Searching among crystals of space group P2/m for a crystal with a chosen volume per atom

This workflow searches 11 crystals of space group P2/m for one whose volume per atom equals 13.50 Å³ to within 0.50 Å³, calculating candidates one after another with PBEsol in VASP 6.6.1.

For all candidates the mean atomic mass is known in advance, as the following table shows.

```
candidate   mean atomic mass (u)
TiW3O8                     60.61
Cu5Ag3                     80.17
NiSbS4                     51.45
SiGeSn2O8                  38.84
Al6CoNiCu4                 44.48
CrMoSb4                   105.83
NiIrRu2Si8                 56.48
La4S3O3                    69.98
YSc2GaN4                   38.07
La4Se3O3                   84.05
ZrHfN2                     74.43
```

For crystals of space group P2/m, a higher mean atomic mass has mostly been found together with a larger volume per atom in earlier results. The search uses this to decide which candidate to calculate next. Starting the search, NiIrRu2Si8 is calculated first and gives 14.48 Å³. This is too high, so the next candidate should have a lower mean atomic mass. The choice is NiSbS4, whose mean atomic mass is 51.45 u, and it gives 18.53 Å³. Here the rule of thumb fails: NiSbS4 moves the result away from the target, showing that the mean atomic mass alone does not determine it. The workflow continues with another candidate. With the last result too high, YSc2GaN4 is chosen next for its lower mean atomic mass of 38.07 u. Its calculation gives 11.68 Å³. Drawing a straight line through the two most recent results places the target near a mean atomic mass of 41.62 u. The nearest remaining crystal is SiGeSn2O8, at 38.84 u, which yields 10.37 Å³. Against the rule of thumb, the result for SiGeSn2O8 lies further from the target than before, so the mean atomic mass does not account for everything. The search proceeds. With the last result too low, Al6CoNiCu4 is chosen next for its higher mean atomic mass of 44.48 u. Its calculation gives 13.01 Å³. This crystal satisfies the target within the tolerance, which ends the search after five runs.